We want to know at which biaxial strain in the (001) plane the strain normal to the plane of ZrHfTi2Si8 (Amm2) comes to -0.823 %, give or take 0.200 %. The calculations were done with PBEsol in the unnamed plane-wave code. Keep in mind that we can run it at -2, -1, +1 and +2 %, and at no other setting.

The first run, at -1 %, gave 0.806 %. Up to now the value is too high. It is known that a crystal that is stretched in a plane usually gets thinner across it. Following that, the search moves on to +2 %, where the result is -1.468 %. Drawing a straight line through the last two results puts the target at roughly +1.1 %. The closest setting I could use was +1 %, and it gave -0.735 %. That meets the target within the tolerance, so there was no need to go further. In all, the search used three runs.